Here we search 12 crystals that contain oxygen for a maximum zone-centre phonon frequency without LO shift of 790.4 cm⁻¹ within 9.0 cm⁻¹. We run LDA calculations in SIESTA, one candidate after the other.

For each candidate, the bulk modulus is known from previous calculations. We list these values first.

```
candidate,structure,bulk modulus (GPa)
GeSnO4,Cmmm,212.2
MgZnO2,P3m1,140.8
InCuO2,P6_3/mmc,143.4
LiInO,P4/mmm,85.8
Li2O,antifluorite,85.8
TiSiO4,F-43m,121.9
InAuO2,R-3m,148.5
Sr2ZrSnO6,C2/m,169.5
Nb3RuO8,Immm,269.0
GeSb2O6,P-31m,113.8
MgSn3O4,Pmm2,37.6
ZnSnO3,R32,186.6
```

Among crystals that contain oxygen, a higher bulk modulus has mostly gone with a higher maximum zone-centre phonon frequency without LO shift in earlier results. This tells us where to look first.

The search starts at MgZnO2, and the maximum zone-centre phonon frequency without LO shift we obtain is 571.7 cm⁻¹. We fell short, so next comes GeSnO4, whose bulk modulus of 212.2 GPa is higher. Its result is 788.1 cm⁻¹. This result agrees with 790.4 cm⁻¹ within the tolerance, and the search ends with this crystal after two runs.